**Target density among crystals of space group Imm2 that contain nitrogen**

We search 13 crystals of space group Imm2 that contain nitrogen for a density of 7.687 g/cm³ within 0.300 g/cm³. The density of each candidate is calculated separately with PET-OMat-S in UPET 0.3.1. The table gives the known mean atomic mass for every candidate.

```json
[
  {"candidate": "ZrHfTiN3", "mean atomic mass (u)": 60},
  {"candidate": "ZrNb2Ru2N5", "mean atomic mass (u)": 55},
  {"candidate": "Al3As2N", "mean atomic mass (u)": 41},
  {"candidate": "Al2GaAsN2", "mean atomic mass (u)": 38},
  {"candidate": "ZrHfRu3N5", "mean atomic mass (u)": 64},
  {"candidate": "Hf2VCN2", "mean atomic mass (u)": 75},
  {"candidate": "Sc3AlGaN5", "mean atomic mass (u)": 30},
  {"candidate": "WMo3N2", "mean atomic mass (u)": 83},
  {"candidate": "HfNbMoN3", "mean atomic mass (u)": 68},
  {"candidate": "Ga5AsP3N", "mean atomic mass (u)": 53},
  {"candidate": "TiNbVN3", "mean atomic mass (u)": 39},
  {"candidate": "TiNbMoN3", "mean atomic mass (u)": 46},
  {"candidate": "TiVMoN3", "mean atomic mass (u)": 39}
]
```

The choice of candidates is guided by earlier results for crystals of space group Imm2 that contain nitrogen. In these, the density is mostly higher when the mean atomic mass is higher.

The search starts with Sc3AlGaN5, which gives 4.722 g/cm³. Since the value is too low, TiNbMoN3 is taken next for its higher mean atomic mass of 46 u. The result is 7.514 g/cm³. The crystal therefore meets the target. No further candidates were examined.